For ScFeBi2O6 (R3), the aim is an effective hole mass of 3.279 mₑ, within 0.008 mₑ, by adjusting the biaxial strain in the (0001) plane. Each run is calculated with PBE in CP2K. Runs could be performed at 0, +1, +2 and +3 % and at no other settings.

The search starts at +2 %, which gives 3.379 mₑ. Since the value is too high and one run leaves the direction open, the next run is at +1 %, giving 3.325 mₑ. Drawn through the last two runs, a straight line meets the target at about +0.1 %. The next run is at 0 %, the nearest setting, and gives 3.276 mₑ. The search thus ends after three runs, the target of 3.279 mₑ being met within the tolerance.